We want to find the share of As replaced by Sb at which the formation energy of GaIn5As6 (Cm) comes to -0.12 eV/atom, to within 0.01 eV/atom, using PBEsol calculations in VASP. Only the settings 0, 16.7, 50, 83.3 and 100 % are available for runs.

The search begins at 83.3 %, with a result of -0.08 eV/atom. Too high, and with one run we do not know in which direction to change the setting. The second run, at 100 %, gives -0.07 eV/atom. The last two runs define a straight line that crosses the target at about 16 %. At 16.7 %, the closest setting we can use, the result is -0.17 eV/atom. A linear estimate from the two most recent runs gives about 58 %. The nearest available setting is 50 %, which yields -0.12 eV/atom. The value is within the tolerance, and we stopped the search at this point, after four runs in total.